We screen 9 crystals that contain aluminium for a minimum direct gap of 1.7 eV, allowing 0.1 eV, with sequential LAK calculations in VASP. A preceding relaxation with LDA provides the crystal structures used here. We list the known mean atomic mass of the candidates below.

| candidate | mean atomic mass (u) |
|---|---|
| GaAlSb2 (P3m1) | 85.1 |
| AlGa2InP4 (Cm) | 50.6 |
| Sc2AlN3 (Cmcm) | 26.5 |
| GaAlN2 (P3m1) | 31.2 |
| LuScAl2O6 (I-42m) | 37.0 |
| Sc2AlGaO6 (Cm) | 28.3 |
| LaAlO3 (R-3c) | 42.8 |
| Al2InSb2As (I-4m2) | 81.2 |
| AlBAs2 (R3m) | 46.9 |

The choice of candidates follows a trend seen in earlier results for crystals that contain aluminium. In these, a higher mean atomic mass usually comes with a smaller minimum direct gap. LaAlO3 comes first, with a calculated minimum direct gap of 4.8 eV. Since the result is too high, the next candidate has a higher mean atomic mass. GaAlSb2 (85.1 u) gives 0.8 eV. A straight line through the last two results puts the target at a mean atomic mass of about 75.6 u. Of the remaining candidates, Al2InSb2As comes closest (81.2 u) and gives 1.1 eV. The result lies below the target, which points to AlGa2InP4 with its lower mean atomic mass of 50.6 u. It yields 2.1 eV. The search ends here without a match. Taken together with the rule that guides the search, the results so far place the wanted crystal at a mean atomic mass between 50.6 u and 81.2 u, yet none of the untried candidates lies in that range. The closest result is that of AlGa2InP4, with 2.1 eV.